Search for the pressure that gives InTe (rock salt) the wanted Fermi velocity

Here the question is at what pressure the Fermi velocity of InTe (rock salt) comes to 10.08 ×10⁵ m/s within 0.08 ×10⁵ m/s, and it is answered by PBEsol calculations run in VASP. At 0, 1.5, 3 and 6 GPa, and at no other setting, runs could be performed.

The first run, at 0 GPa, gives 9.92 ×10⁵ m/s. The first run was made at one end of the available range, and its result was too low. Only settings on one side of it therefore remain, and the next run uses 1.5 GPa, which gives 10.30 ×10⁵ m/s. Between the adjacent settings 0 GPa and 1.5 GPa the results enclose 10.08 ×10⁵ m/s without either lying within the tolerance. A linear estimate between them gives about 0.6 GPa. The closest of the computed results is 9.92 ×10⁵ m/s, obtained for 0 GPa.